Search for a target shear modulus in a set of crystals that contain magnesium

Which of 12 crystals that contain magnesium has a shear modulus of 11.23 GPa, within 2.00 GPa? The shear modulus is calculated for one candidate at a time with SevenNet-0 in SevenNet. Values of the mean nearest-neighbour distance, known from earlier calculations, are listed for all candidates below.

```
candidate          structure  mean nearest-neighbour distance (Å)
MgZnSe2                   Cm                               2.5162
RbMgF3      cubic perovskite                               2.2359
MgCdTe2                P-4m2                               2.8332
Mg2Zn3CdO6              P31m                               2.0078
Mg2HfSnO6                 R3                               2.0524
Mg3Se2S                I-4m2                               2.5389
MgZrNi2Sb2               R3m                               2.6337
CaMg2Sn2S5            I4/mmm                               2.6373
MgPbB4C4                P2/m                               1.7733
Mg2Zn3CdO6                R3                               2.0110
MgGe2O5                 Cmcm                               1.8846
MgZn2CdO4               Ima2                               2.0071
```

Among crystals that contain magnesium, a larger mean nearest-neighbour distance has in earlier results mostly gone together with a lower shear modulus. The search makes use of this tendency.

1. The first candidate is Mg2Zn3CdO6 (R3), with a shear modulus of 37.66 GPa.
2. The value lies above the target. Moving to a larger mean nearest-neighbour distance, the next choice is MgZnSe2 (mean nearest-neighbour distance: 2.5162 Å), with the result 19.50 GPa.
3. The straight line through the two most recent results reaches the target near a mean nearest-neighbour distance of 2.7463 Å. MgCdTe2, with 2.8332 Å, is the closest candidate left. Its result is 10.93 GPa.

With this result inside the tolerance, the crystal is identified and the search stops.